The density of states near the Fermi level is to be calculated with PBE in Quantum ESPRESSO, one crystal at a time, until one of 11 crystals that contain zirconium is found with a value of 0.72 states/eV per atom, within 0.02 states/eV per atom. For each candidate, the table lists the volume per atom obtained in earlier calculations.

| candidate | structure | volume per atom (Å³) |
|---|---|---|
| Zr2Si3Ge | C2 | 17.064 |
| Zr3Ru2WSi3 | Amm2 | 16.279 |
| Ba2ZrTaO6 | P4/mmm | 14.576 |
| ZrHf | CsCl type | 22.545 |
| Zr2CS | P6_3/mmc | 15.487 |
| CaZrSi2Ge2 | Imm2 | 20.320 |
| ZrCo2Si6 | P-3m1 | 14.721 |
| Zr3Se | P6_322 | 23.562 |
| Zr2CN | P4/mmm | 12.574 |
| ZrNbC2 | R-3m | 12.066 |
| Na2ZrWS4 | P-6m2 | 19.079 |

For crystals that contain zirconium, earlier results suggest that the volume per atom and the density of states near the Fermi level mostly rise together. Candidates with a larger volume per atom are therefore expected to have a higher density of states near the Fermi level.

The first candidate is Ba2ZrTaO6, with a density of states near the Fermi level of 0.20 states/eV per atom. Because the last result falls short of the target, Na2ZrWS4 is taken next for its larger volume per atom of 19.079 Å³. Its result is 0.72 states/eV per atom. The result matches the target of 0.72 states/eV per atom within the tolerance, and this crystal is the one sought. The search ends after two runs.